We want the maximum zone-centre phonon frequency without LO shift of WS2 (R3m) to come to 426.6 cm⁻¹, within 0.5 cm⁻¹, and ask which biaxial strain in the (10-10) plane achieves this. The answer comes from optB88-vdW calculations in CP2K. Only the settings -2, -1, 0, +1 and +2 % are open to calculation, and no values in between can be tried.

The search opens with a run at +2 %, which gives 419.7 cm⁻¹. Starting at an end of the range gave a value that was too low. That leaves a single direction to search in, and the next choice is +1 %. It yields 421.9 cm⁻¹. A straight line through the last two runs reaches the target at about -1.1 %. The nearest setting available is -1 %, which gives 426.6 cm⁻¹. The search is finished, since this value is close enough to 426.6 cm⁻¹. It took three runs.

For reference, every run from the steps above is collected in the following table, in the order in which it was made.

```
strain (%)  max. phonon at Γ, no LO shift (cm⁻¹)
2                                          419.7
1                                          421.9
-1                                         426.6
```